## Screening crystals of space group Cm by mean nearest-neighbour distance

We calculate the mean nearest-neighbour distance of 12 crystals of space group Cm one after the other with PET-OMat-S in UPET, until a value lies within 0.0300 Å of 2.2296 Å. The mean atomic mass of each candidate is known in advance:

```
candidate,mean atomic mass (u)
AlNiCu,49.74
Mg5SeS4,32.87
Ga3SbTe5Se,104.79
Ca3NbVO8,30.16
ScAl2GaInN5,35.35
Y2GeSnO7,43.74
CoNiPt6Si8,94.55
AlIn3Bi2As2,117.41
CrAlB3,22.28
CaGaTlN2,68.44
TiNb5C5,52.04
TaNbP2,83.95
```

For crystals of space group Cm, earlier results indicate that the mean nearest-neighbour distance is mostly larger where the mean atomic mass is higher. The choice of candidates follows this trend.

1. For CrAlB3, the first candidate, the mean nearest-neighbour distance comes out at 1.9452 Å.
2. Too low. Next is TiNb5C5, whose mean atomic mass is higher at 52.04 u. Result: 2.1421 Å.
3. Linear estimate from the last two results: a mean atomic mass of about 65.26 u. Nearest remaining candidate: CaGaTlN2 (68.44 u). Result: 2.2287 Å.

This crystal meets the target of 2.2296 Å, and the search stops here.